Which of 12 crystals that contain zirconium has a mean nearest-neighbour distance of 2.2133 Å within 0.0300 Å? Candidates are calculated one after the other with RPBE in SIESTA 5.4.2. The mean atomic mass of each candidate is already known and is listed below.

| candidate | mean atomic mass (u) |
|---|---|
| ZrW2Mo (P2/m) | 138.71 |
| ZrMoO4F2 (Pmmm) | 36.15 |
| Zr4Cu3Ir (P4/mmm) | 93.47 |
| Zr3HfN4 (P-6m2) | 63.52 |
| Zr4In2BO (P-3m1) | 77.67 |
| Zr3CoPd2Ge3 (Amm2) | 84.81 |
| ZrTiNbN3 (Imm2) | 45.67 |
| Sr3ZrHf2O9 (Cmmm) | 57.00 |
| ZrHfSi4 (F222) | 63.68 |
| ZrO2 (P4_2/nmc) | 41.07 |
| Ba2ZrSnO6 (Fm-3m) | 58.06 |
| ZrTiO4 (Pmc2_1) | 33.85 |

Earlier results for crystals that contain zirconium show that those with a higher mean atomic mass mostly have a larger mean nearest-neighbour distance. This guides the choice of candidates. First run: Sr3ZrHf2O9, with a mean nearest-neighbour distance of 2.2601 Å. Above target. Next is ZrTiNbN3, with a lower mean atomic mass (45.67 u). Result: 2.1962 Å. With this result the target of 2.2133 Å is met. This is the crystal sought.